This search goes through 14 crystals that contain aluminium to find one with an effective electron mass of 0.129 mₑ, within 0.020 mₑ. The effective electron mass is calculated with PBE in SIESTA, one candidate at a time. One detail to keep in mind is that the crystal structures were relaxed with PBEsol before these calculations were made.

Earlier calculations give the band gap of each candidate, listed in the table below.

```json
[
  {"candidate": "LaYAl2O6", "structure": "P4/mmm", "band gap (eV)": 3.177},
  {"candidate": "NaAlTe2", "structure": "I4/mcm", "band gap (eV)": 1.323},
  {"candidate": "AlGa4SbAs4", "structure": "Cm", "band gap (eV)": 0.503},
  {"candidate": "Al7GaAs6P2", "structure": "Imm2", "band gap (eV)": 1.285},
  {"candidate": "ScAl6GaN8", "structure": "C2/m", "band gap (eV)": 2.636},
  {"candidate": "ScZn2Al3O8", "structure": "R-3m", "band gap (eV)": 3.743},
  {"candidate": "LaAl2BO6", "structure": "R32", "band gap (eV)": 2.886},
  {"candidate": "InAlN2", "structure": "P-6m2", "band gap (eV)": 0.918},
  {"candidate": "ScAlGa2N4", "structure": "P-42m", "band gap (eV)": 2.680},
  {"candidate": "Al5In3N8", "structure": "Cm", "band gap (eV)": 1.814},
  {"candidate": "Y2AlInN4", "structure": "R3m", "band gap (eV)": 0.974},
  {"candidate": "AlGaIn6N8", "structure": "Cm", "band gap (eV)": 0.546},
  {"candidate": "Sr3TaAl3Si2O14", "structure": "P321", "band gap (eV)": 4.670},
  {"candidate": "Sc2AlInN4", "structure": "Pmm2", "band gap (eV)": 1.270}
]
```

Earlier results for crystals that contain aluminium show that those with a larger band gap mostly have a larger effective electron mass. We can use this to guide the choice. Starting with Sc2AlInN4, the calculation yields 0.537 mₑ. The value lies above the target. A crystal with a smaller band gap is therefore next: AlGa4SbAs4, whose band gap is 0.503 eV. It gives 0.043 mₑ. Using a straight line through the two latest results, the estimate is a band gap of about 0.637 eV. Of the candidates left, AlGaIn6N8 (0.546 eV) is closest, and its result is 0.134 mₑ. That does it: AlGaIn6N8 gives 0.134 mₑ, within range of 0.129 mₑ, after three runs.